**The Debye temperature of crystals of space group P3m1: a screening study**

The search covers 12 crystals of space group P3m1, with a target Debye temperature of 462 K and a tolerance of 10 K. The Debye temperature of one candidate at a time is calculated with MACE-MPA-0 in MACE 0.3.16. Previously calculated values of mean nearest-neighbour distance are as follows.

| candidate | mean nearest-neighbour distance (Å) |
|---|---|
| HfTiMo2CN3 | 2.1754 |
| Co3Rh2Ru | 2.5281 |
| SrZn2SbAs | 2.7488 |
| Zn6TeSe3S2 | 2.4412 |
| NbMo7N8 | 2.1735 |
| AlGa5BiAs5 | 2.5040 |
| GaAl3As4 | 2.4810 |
| GaBP2 | 2.0837 |
| B3SbAsP | 2.0567 |
| Ca2CdHgS4 | 2.6373 |
| TiTa2VC2 | 2.1335 |
| ZnCu3S4 | 2.2855 |

Earlier results for crystals of space group P3m1 show that a larger mean nearest-neighbour distance mostly comes with a lower Debye temperature. This trend guides the choice of candidates.

The calculation for SrZn2SbAs, chosen first, gives a Debye temperature of 209 K. With the result too low, the search turns to a smaller mean nearest-neighbour distance. ZnCu3S4, with 2.2855 Å, gives 291 K. This is below the target, so the next candidate has a smaller mean nearest-neighbour distance: GaBP2, with a mean nearest-neighbour distance of 2.0837 Å. It gives 464 K. This matches the target within the tolerance, so this crystal is the one sought.